Finding the strain along [110] under uniaxial stress at which BAs (zinc blende) reaches a target band gap

The task is to find the strain along [110] under uniaxial stress at which BAs (zinc blende) has a band gap of 1.00 eV, to within 0.01 eV. Each run uses PBEsol in VASP 6.6.1. Runs can only be done at -2.25, -1.5, -0.75 and 0 %. Nothing in between is available.

The search begins at −2.25 %, with a result of 0.82 eV. Run 1 was at an end of the available range. The value was too low. The search continues on the one remaining side. Setting −1.5 % gives 0.91 eV. From a linear estimate through the last two points, the target lies near −0.75 %. The closest available setting, −0.75 %, yields 1.00 eV. This lies within the tolerance, and the search ends.